Calculations with PBE in CP2K 2026.2 were used to find the pressure at which LuYAl2O6 (P4/mmm) has a lattice parameter a of 3.613 Å, within 0.004 Å. Calculations are restricted to the settings 0, 4, 8 and 16 GPa, and no others can be run.

A value of 3.653 Å was obtained from the first run, at 8 GPa. The run so far gave a value that is too high, and pressure usually shortens the lattice parameters. This points towards 16 GPa, which was run next and gave 3.614 Å. The tolerance is met by this value, so the search was concluded.